Question: at which pressure does the volume per atom of Co8SiGe3 (Imm2) reach 10.8 Å³, within 0.1 Å³? Calculations with MACE-MPA-0 in MACE are used to find out. Calculations are limited to 0, 4, 8 and 16 GPa.

Starting at 4 GPa, the calculation gives 11.3 Å³. Pressure lowers the volume per atom. With the value too high, that points to 16 GPa as the next setting. Result: 10.8 Å³. Close enough to 10.8 Å³. Stopped after two runs.